# Finding the share of Al replaced by Zn that gives ZrAl3 (I4/mmm) a chosen lattice parameter a

The question here is at which share of Al replaced by Zn the lattice parameter a of ZrAl3 (I4/mmm) reaches 4.0068 Å, within 0.0005 Å. We answer it with r2SCAN calculations in VASP. For this question the available settings are 0, 3.33, 8.33 and 16.67 %. Intermediate values cannot be run.

A first run at 8.33 % yields 3.9989 Å. This is too low, and one run does not tell us which way to go, so a second run is made at 3.33 %. It gives 3.9977 Å.

That step moved away from the target. The next run is at 16.67 %, on the other side, and gives 4.0065 Å. With this result inside the tolerance, the search is complete. It took three runs in total.